The question here is which of 12 crystals of space group C2/m has a minimum direct gap of 1.62 eV, within 0.10 eV, with the minimum direct gap calculated for one candidate at a time at the r2SCAN level in GPAW. The structures had been optimised beforehand with PBE, a different method from that of the present calculations.

The table below gives the mean atomic mass of each candidate, which is known beforehand.

```
candidate  mean atomic mass (u)
GeSn3O8                   46.40
Sc5Ga2N7                  33.02
TlBiSeS                  131.10
InAu7O4                  129.80
CdSiO3                    37.70
HfCdO3                    67.78
InCu7O4                   51.97
TlBiSeO                  127.08
Ga2O3                     37.49
Zr3GeO8                   39.52
BiS2                      91.03
YAl3O6                    26.58
```

Earlier results for crystals of space group C2/m show that those with a higher mean atomic mass mostly have a smaller minimum direct gap, and this trend guided the choice of candidates.

The first calculation, for TlBiSeO, returns 0.70 eV.

As the result falls short of the target, the search turns to a crystal with a lower mean atomic mass, namely HfCdO3 (67.78 u), and obtains 3.24 eV.

Too high a result leads next to BiS2, whose mean atomic mass of 91.03 u is higher, and the calculation gives 1.56 eV.

The crystal thus satisfies the requirement, and the search concluded after three runs.